## Picking from crystals that contain chlorine by band gap

The question now is which of 11 crystals that contain chlorine has a band gap of 1.070 eV, to within 0.200 eV. I calculate the band gap with r2SCAN in VASP, one candidate at a time.

Earlier calculations give me the formation energy for each candidate, as follows.

```
candidate               structure  formation energy (eV/atom)
NaHgCl3          cubic perovskite                       -1.08
Au4NCl                      I-4m2                        0.55
CaMgNCl                     I-4m2                       -1.34
Bi2Se2ICl                  Pmn2_1                       -0.65
SrAgSCl                    P4/nmm                       -1.59
SrCl2                        Pnnm                       -2.79
CsRbAgAuCl6                 F-43m                       -1.25
ThNCl                      P4/nmm                       -2.47
Cs2CdPbBr5Cl                 Pmmm                       -1.60
Cs3RbLi2In2Cl12               R3m                       -1.94
CuCl                  zinc blende                       -0.55
```

Earlier results for crystals that contain chlorine show that those with a higher formation energy mostly have a smaller band gap. I use this to guide my choice.

My first choice is Bi2Se2ICl, with a result of 1.793 eV.

Since the value lies above the target, I choose a crystal with a higher formation energy. This is CuCl (-0.55 eV/atom), which gives 0.954 eV.

That is within the tolerance, so this is the crystal I was looking for.